The aim is to find the biaxial strain in the (0001) plane at which the density of Al3In2As5 (R3m) reaches 4.72 g/cm³, within 0.02 g/cm³. This is determined by calculations with PBEsol in VASP. Calculations are available only at the following settings: -4.5, -3, -1.5 and 0 %.

The first run, at 0 %, gives 4.56 g/cm³. At this stage the result is too low. It is known that stretching a crystal usually lowers its density. The search therefore moves to -3 %, where the calculated value is 4.76 g/cm³. The target lies between the results at -3 % and 0 %, so the next run is made at -1.5 %, between the two. It gives 4.66 g/cm³. For the neighbouring settings -3 % and -1.5 %, the calculated values enclose the target of 4.72 g/cm³. Neither is within the tolerance, so the search closes without a result. The closest value, 4.76 g/cm³, belongs to -3 %, and a linear estimate places the target near -2.4 %.